## RbI (rock salt): finding the pressure that gives a chosen minimum direct gap

Which pressure brings the minimum direct gap of RbI (rock salt) to 4.717 eV, within 0.010 eV? Calculations with r2SCAN, carried out in GPAW, settle this. The settings open to calculation are 0, 0.5, 1 and 1.5 GPa.

At 0 GPa, the calculation yields 4.460 eV. The opening run sat at one end of the range of settings. Its value is too low. This leaves only the settings on one side. The search continues with 1 GPa, which yields 4.637 eV. The last two runs define a straight line. It meets the target at roughly 1.45 GPa, so the next run is at 1.5 GPa. The value is 4.712 eV. The tolerance is satisfied. The search therefore ends.